Which of the films that contain chlorine has the wanted ionisation energy?

This section looks for a crystal among 10 films that contain chlorine whose ionisation energy is 3.33 eV, give or take 0.08 eV. Candidates are calculated one by one with PBEsol in Quantum ESPRESSO.

Each candidate's band gap has been calculated before, and the values are gathered here.

| candidate | crystal structure | film | band gap (eV) |
|---|---|---|---|
| Al2Ga2P3Cl3(100) | – | 10 Å, P at the surface | 1.29 |
| SrCl2(010) | Pnnm | 6.6 Å | 5.15 |
| Li3AgPCl(11-20) | R3m | 3.5 Å | 1.28 |
| NaCl(110) | rock salt | 11.9 Å | 4.36 |
| Ca2ClF3(010) | – | 7 Å, Cl at the surface | 6.01 |
| AgCl(10-10) | wurtzite | 7.3 Å | 1.40 |
| K2PtCl6(110) | Fm-3m | 6.9 Å | 2.06 |
| Cs2SnCl6(111) | Fm-3m | 6.0 Å | 2.94 |
| InAuCl2(001) | – | 9 Å, Au at the surface | 2.62 |
| RbCl(001) | rock salt | 6.5 Å | 4.81 |

For films that contain chlorine, a larger band gap has mostly gone along with a higher ionisation energy in earlier results. That trend guides which candidate to try.

The search opens with Cs2SnCl6(111), and its ionisation energy is 6.85 eV.

Too high, so a smaller band gap is called for. The next choice is Li3AgPCl(11-20), at 1.28 eV, and it yields 3.38 eV.

That makes it the crystal the search was after, and it ends after two runs.